This search looked among 8 crystals that contain selenium for one with a mean nearest-neighbour distance of 2.6606 Å, within 0.0200 Å, calculating one candidate after another with r2SCAN+rVV10 in the unnamed plane-wave code. The table below lists the known mean atomic mass of each candidate.

| candidate | structure | mean atomic mass (u) |
|---|---|---|
| YBiSeO2 | Cmcm | 81.8 |
| Cu2Bi2SeSO2 | P4mm | 86.0 |
| MgPbSe2 | P-6m2 | 97.4 |
| Sc4Te2SeS3 | Cm | 61.0 |
| AgPbSeBr | P4/nmm | 118.5 |
| PbAs2Te2Se2 | R-3m | 110.0 |
| NbPtSe2S2 | C2/m | 85.0 |
| Bi2TeSe | P3m1 | 156.1 |

For crystals that contain selenium, a higher mean atomic mass had mostly gone with a larger mean nearest-neighbour distance in earlier results, and this was used to decide which candidate to try.

YBiSeO2 came first and gave a mean nearest-neighbour distance of 2.4593 Å. Since the value fell short of the target, PbAs2Te2Se2, with its higher mean atomic mass of 110.0 u, was taken next, giving 2.8541 Å. Drawing a straight line through the last two results gave a mean atomic mass of about 96.2 u. MgPbSe2, at 97.4 u, was closest among those left and gave 2.6477 Å. The crystal sought had been found, after three runs.